Search among crystals that contain zirconium for a target mean nearest-neighbour distance

Among 9 crystals that contain zirconium, a crystal with a mean nearest-neighbour distance of 2.8837 Å, within 0.0200 Å, is sought. Each mean nearest-neighbour distance comes from a CHGNet 0.3.0 calculation in the chgnet package, done one candidate after another.

For every candidate, the mean atomic mass is known in advance:

```
candidate           mean atomic mass (u)
ZrSi2 (Fddd)                       49.13
ZrSnO4 (Pmn2_1)                    45.66
ZrHfTi2Si4Ge4 (C2)                 64.03
Zr3HfS8 (R-3m)                     59.05
ZrN (NiAs type)                    52.62
ZrV (CsCl type)                    71.08
Zr3AlCo8 (R3m)                     64.34
ZrSO (P2_13)                       46.43
ZrGeO4 (Pmn2_1)                    37.98
```

For crystals that contain zirconium, earlier results indicate that the mean nearest-neighbour distance is mostly larger where the mean atomic mass is higher, which informs the choice of candidate.

First, ZrSi2 is calculated, giving 2.5331 Å.

Since the result is too low, ZrHfTi2Si4Ge4 is chosen for its higher mean atomic mass (64.03 u). It gives 2.6785 Å.

ZrV follows, as its mean atomic mass of 71.08 u is higher and the last result was too low. The result is 2.8817 Å.

The search is complete, since this crystal's result is within the tolerance.